Target: a longitudinal speed of sound of 5.39 km/s, within 0.08 km/s, from a pool of 8 crystals of space group Im-3m. Each run covers one candidate, using PET-OMat-S in UPET. Known values of the volume per atom, taken from earlier calculations, are given for all candidates in the table.

```
candidate,volume per atom (Å³)
AgS3,17.45
Al4Co3Rh,12.15
Ti4Fe3Co,12.96
Al3InNi4,12.98
Ga4Fe,17.31
Hf4Pt7Ge6,17.05
Ti4Ni7Ge6,13.51
Hf4Ni7Ge6,14.48
```

For crystals of space group Im-3m, earlier results mostly pair a larger volume per atom with a lower longitudinal speed of sound. Candidates are picked with this in mind.

For AgS3, the first candidate, the result is 4.58 km/s. Below target, so we choose a smaller volume per atom. Hf4Ni7Ge6 (14.48 Å³) gives 4.70 km/s. With the result too low, we turn to Al3InNi4, which has a smaller volume per atom (12.98 Å³). Result: 5.77 km/s. A straight line through the last two results puts the target at a volume per atom of about 13.51 Å³. Of the candidates left, Ti4Ni7Ge6 comes nearest with 13.51 Å³, and it gives 5.55 km/s. The search ends without a match. Going by the results so far and the rule that guided the search, the wanted crystal should have a volume per atom between 13.51 Å³ and 14.48 Å³, but none of the untried candidates falls in that range. The closest result came from Ti4Ni7Ge6, at 5.55 km/s.